Finding the biaxial strain in the (0001) plane at which Ga4CdSb4Se (R3m) reached a chosen minimum direct gap

The question was at which biaxial strain in the (0001) plane Ga4CdSb4Se (R3m) would have a minimum direct gap of 0.27 eV, to within 0.01 eV. Calculations with r2SCAN in VASP were used to answer it. We were able to run the calculations at -1.6, -0.8, 0, +0.8 and +1.6 % and at no other settings.

The first setting tried was 0 %, and the result was 0.37 eV. The value was above the target. Since one run could not show the direction, a second run was made at +1.6 %, which gave 0.27 eV. This result was close enough to the target of 0.27 eV, and the search was stopped after two runs.